We go through 12 crystals of three elements one at a time, computing the band gap with TASK in GPAW, until one lands within 0.1 eV of 2.8 eV. Before these calculations, another method, PBEsol, relaxes the crystal structures.

We already have the mean atomic mass of each candidate, listed here:

<table>
<tr><th>candidate</th><th>structure</th><th>mean atomic mass (u)</th></tr>
<tr><td>SrCd2P2</td><td>P-3m1</td><td>74.88</td></tr>
<tr><td>Mg4TeSe3</td><td>P-43m</td><td>57.72</td></tr>
<tr><td>MgZnO2</td><td>P3m1</td><td>30.42</td></tr>
<tr><td>MgGeO3</td><td>C2/m</td><td>28.99</td></tr>
<tr><td>Mg3BiH3</td><td>Pm-3m</td><td>40.70</td></tr>
<tr><td>Zn2TeSe</td><td>P3m1</td><td>84.33</td></tr>
<tr><td>Al2CdSe4</td><td>I-4</td><td>68.89</td></tr>
<tr><td>Pb3Se2S</td><td>P-3m1</td><td>135.27</td></tr>
<tr><td>LiZnAs</td><td>half-Heusler</td><td>49.08</td></tr>
<tr><td>SnSiO4</td><td>Cmmm</td><td>35.13</td></tr>
<tr><td>HfSiC2</td><td>P6_3mc</td><td>57.65</td></tr>
<tr><td>CaTiO3</td><td>cubic perovskite</td><td>27.19</td></tr>
</table>

Earlier results for crystals of three elements show that those with a higher mean atomic mass mostly have a smaller band gap. This guides the choice of candidates.

SrCd2P2 goes first, with a band gap of 1.8 eV.

Too low. We pick LiZnAs with a lower mean atomic mass of 49.08 u and obtain 2.0 eV.

We need a higher value and turn to CaTiO3, with a lower mean atomic mass of 27.19 u. It returns 2.8 eV.

The result meets the target of 2.8 eV, so this crystal is the answer.